Identifying a candidate with the required maximum gap near the Fermi level among point defects in crystals that contain aluminium

Using GPAW 26.7.0 with PBEsol, the maximum gap near the Fermi level is calculated for candidates from 11 point defects in crystals that contain aluminium, one at a time, until one reaches 3.200 eV within 0.100 eV.

Earlier calculations give the following values of distance to the site's neighbours for the candidates.

```
candidate   crystal structure                                                                defect  mean distance to neighbours (Å)
AlN                  wurtzite                                                               12.5% C                             1.95
AlInAsP                   R3m  Mg-doped, −1.5% biaxial strain in the (0001) plane, cell of 28 atoms                             2.52
Al4As3P                  Pmm2                                            Sn-doped, cell of 32 atoms                             2.60
AlGa2As3                   Cm                                                               4.17% S                             2.48
KAlTe2                 I4/mcm     Ge-doped, −2% biaxial strain in the (001) plane, cell of 32 atoms                             2.74
Al5Ga2As7                  C2                                            Zn-doped, cell of 28 atoms                             2.44
Al2GaAs3                 P3m1                                            Si-doped, cell of 24 atoms                             2.42
ScAlCu2O4                P2/m                                                              12.5% Cd                             2.11
AlInAs2                 P-4m2                       25% Cd, +2.4% biaxial strain in the (001) plane                             2.61
Al2In2AsP3                 Pm                                            Si-doped, cell of 32 atoms                             2.48
AlF3                     Cmcm                                            Ge-doped, cell of 24 atoms                             1.97
```

In earlier work on point defects in crystals that contain aluminium, those with a larger distance to the site's neighbours were mostly found to have a smaller maximum gap near the Fermi level. Candidates are picked with this in mind.

Mg-doped AlInAsP is taken first, and its maximum gap near the Fermi level is 0.768 eV.

With the value below the target, a candidate with a smaller distance to the site's neighbours is needed, and AlN with 12.5% C (1.95 Å) gives 3.210 eV.

This crystal is therefore the one being looked for.